Which of 10 films with (111) faces has a surface energy of 1.222 J/m², within 0.040 J/m²? Candidates are run in turn with EAM in LAMMPS. Earlier calculations give the following values of mean nearest-neighbour distance for the candidates.

```
candidate	crystal structure	film	mean nearest-neighbour distance (Å)
Al(111)	fcc	7.0 Å	2.859
NiAg3(111)	Cu3Au type	4.6 Å	2.655
CuAu3(111)	Cu3Au type	6.9 Å	2.702
Ag3Au(111)	Cu3Au type	7.0 Å	2.827
MgZr3(111)	Cu3Au type	10.2 Å	3.083
Ag3Pd(111)	Cu3Au type	11.8 Å	2.799
Pd(111)	fcc	11.2 Å	2.703
Co3Au(111)	Cu3Au type	6.3 Å	2.559
Co3Cu(111)	Cu3Au type	6.1 Å	2.495
Co(111)	fcc	12.2 Å	2.482
```

In earlier results for films with (111) faces, mean nearest-neighbour distances and surface energies mostly moved in opposite directions: a larger mean nearest-neighbour distance, a lower surface energy. This trend guides the selection here. Ag3Au(111) is calculated first and gives 0.936 J/m². The value falls short of the target. Next is Pd(111), which has a smaller mean nearest-neighbour distance (2.703 Å). Result: 1.215 J/m². This is the crystal that was looked for, and the search ends.